We search for the share of S replaced by Se that brings the formation energy of Na2Cd3S4 (P-43m) to -0.6814 eV/atom ± 0.0020 eV/atom. All runs use PBEsol in VASP. The available settings are 0, 25, 50, 75 and 100 %. No other settings can be run.

We start at 100 %. The result is -0.6675 eV/atom. The starting setting was at the edge of the range, and its value is too high. So the search can only move one way. Next is 75 %, with a result of -0.6769 eV/atom. The direction was right, the step too short. We continue to 25 % and get -0.6943 eV/atom. The target is bracketed by 25 % and 75 %. A run at 50 %, in between, gives -0.6855 eV/atom. The results for 50 % and 75 % lie on either side of -0.6814 eV/atom. The two settings are neighbours, and both results miss the tolerance. 50 % is the closest, with -0.6855 eV/atom. A straight line between the results reaches the target at roughly 62 %.